Among 8 crystals that contain carbon, one with a bulk modulus of 204 GPa within 10 GPa is sought. Candidates are calculated one after another using LDA in SIESTA 5.4.2. Earlier calculations give the formation energy of each candidate, as listed in the following table.

\begin{tabular}{lr}
\hline
candidate & formation energy (eV/atom) \\
\hline
ZrWC2 (P4/mmm) & -0.42 \\
MgSnSeC (R3m) & 0.43 \\
Nb4C3N (Pm-3m) & -0.90 \\
In2CN (R-3m) & 0.67 \\
ZrTaC2 (P4/mmm) & -0.86 \\
TaNbC2 (P4/mmm) & -0.71 \\
In2CS (P3m1) & 0.22 \\
Ge2Sn3C (I-4m2) & 0.49 \\
\hline
\end{tabular}

Earlier results for crystals that contain carbon show that those with a higher formation energy mostly have a lower bulk modulus. This trend guides the choice of candidates.

The search begins with MgSnSeC, whose bulk modulus comes out as 52 GPa.

Since the result is too low, TaNbC2 is chosen next for its lower formation energy (-0.71 eV/atom). Its calculation yields 351 GPa.

A linear estimate from the last two results puts the target near a formation energy of -0.15 eV/atom. The nearest remaining candidate is ZrWC2, at -0.42 eV/atom, which yields 323 GPa.

A result above the target calls for a crystal with a higher formation energy. The next candidate, In2CS (0.22 eV/atom), gives 78 GPa.

The search ended without a match. The results so far and the rule that guided the search place the wanted crystal at a formation energy between -0.42 eV/atom and 0.22 eV/atom, but none of the untried candidates lies in that range. The closest result was that of ZrWC2, at 323 GPa.